For AlAs (zinc blende), we search for the share of Al replaced by Ga that gives a longitudinal speed of sound of 5.146 km/s, within 0.050 km/s. Each run uses PBE in GPAW. The workflow accepts only 0, 25, 50, 75 and 100 % as settings, so the answer has to come from this list.

We start at 0 % and get 5.797 km/s.
Our first run sits at an extreme setting, and its value comes out too high. Only settings on one side remain, so we try 25 % next, which gives 5.502 km/s.
The linear estimate from the last two runs points to about 55 %, so we run the nearest setting, 50 %, and get 5.245 km/s.
We keep going the same way and try 100 %, which gives 4.801 km/s.
The runs at 50 % and 100 % enclose the target, so we pick 75 % between them and obtain 5.019 km/s.
Between 50 % and 75 % there is no further setting to try, and neither result falls within the tolerance of the target. The best we have is 50 %, which gives 5.245 km/s. Interpolating linearly, 5.146 km/s would lie at about 61 %.

The table gives the full list of runs in the order in which they were made.

| share replaced (%) | longitudinal speed of sound (km/s) |
|---|---|
| 0 | 5.797 |
| 25 | 5.502 |
| 50 | 5.245 |
| 100 | 4.801 |
| 75 | 5.019 |